### Identification of a crystal with the required maximum zone-centre phonon frequency without LO shift among crystals that contain zinc

Among 10 crystals that contain zinc, one with a maximum zone-centre phonon frequency without LO shift of 641.27 cm⁻¹ within 20.00 cm⁻¹ is searched for. Each candidate is calculated in turn with PET-MAD-S 1.6 using UPET 0.3.1. The bulk modulus of each candidate is known from earlier calculations and is listed below.

```
candidate  structure  bulk modulus (GPa)
Zn5Se4S        I-4m2               63.35
V3ZnCu3Pd       P4mm              150.92
Ti2ZnSi         Pmmm              122.72
ZnCdAsI          R3m               28.85
HfZnN2          R-3m              207.55
ZnCdHgSe3       P3m1               50.85
Zn2C            Pnnm              131.80
VZn6Mo        P4/mmm              133.66
SrZn2Ga2        Imm2               55.73
ZnHgS2        P6_3mc               62.82
```

The choice is guided by a trend seen in earlier results for crystals that contain zinc: the bulk modulus and the maximum zone-centre phonon frequency without LO shift mostly rise together. For ZnCdAsI, the first candidate, the maximum zone-centre phonon frequency without LO shift comes out as 266.17 cm⁻¹. The result is too low. V3ZnCu3Pd, whose bulk modulus is higher at 150.92 GPa, follows and gives 288.90 cm⁻¹. Too low. A higher bulk modulus is chosen next, that of HfZnN2 (207.55 GPa), which yields 640.85 cm⁻¹. This crystal is therefore the one that was sought, and the search ends.